Adjusting share of Au replaced by Ag to set the bulk modulus of MgAu (CsCl type)

Calculations with PBEsol in the unnamed plane-wave code were used to find the share of Au replaced by Ag that brings the bulk modulus of MgAu (CsCl type) to 72.43 GPa within 0.80 GPa. The computed settings are restricted to 25, 50, 75 and 100 %.

At 50 %, the first calculation yields 82.97 GPa. This is above the target. A single run does not show which direction to take, so a second run was made at 75 %, giving 77.89 GPa. The previous change moved the value toward the target without reaching it. Continuing in the same direction, the run at 100 % gives 72.42 GPa. The result agrees with the target of 72.43 GPa within the tolerance, so no further runs were made.